This entry tracks the search for the share of Si replaced by Sn that brings the lattice parameter a of Si5Ge3 (Cm) to 10.4236 Å, within 0.0400 Å, using PET-MAD-S 1.6 calculations in UPET. Keep in mind that results exist only at 0, 40, 60, 80 and 100 %.

The first run, at 40 %, gives 10.3388 Å. That is too low, and one run doesn't show which way to go, so a second run follows at 60 %. It gives 10.4280 Å. It is within the tolerance, so the search is done after two runs. An interpolation between the runs puts the exact value of 10.4236 Å at about 59.0 %.